## Finding the biaxial strain in the (001) plane that gives ZrNi (Cmcm) the density we want

We want the biaxial strain in the (001) plane at which the density of ZrNi (Cmcm) reaches 7.584 g/cm³, within 0.008 g/cm³, and we find it with r2SCAN calculations in VASP 6.6.1. Here the calculations cover -2.4, -1.6, -0.8 and 0 % and no other settings.

Our first try is at 0 %, and it comes out at 7.528 g/cm³. Right now we are too low. Here the physics helps: stretching a crystal usually lowers its density. That points us to -1.6 %, which gives 7.633 g/cm³. We take a linear estimate through the last two runs: about -0.85 %. The nearest available setting, -0.8 %, gives 7.582 g/cm³. That falls inside the tolerance around the target, and we are done after three runs.